### Finding the strain along [111] under uniaxial stress that gives Ge (diamond) a set volume per atom

At which strain along [111] under uniaxial stress does Ge (diamond) reach a volume per atom of 23.09 Å³, within 0.03 Å³? r2SCAN calculations in GPAW 26.7.0 answer this. The calculations can be run at 0, +1, +2 and +3 % and at no other setting.

A first run at +3 % yields 23.43 Å³. So far the value is too high, and stretching a crystal usually gives it more volume. This points to +2 %, giving 23.24 Å³. Drawing a straight line through the last two results gives roughly +1.2 %. The closest setting, +1 %, yields 23.08 Å³. This is within the tolerance of the target, so the search ends.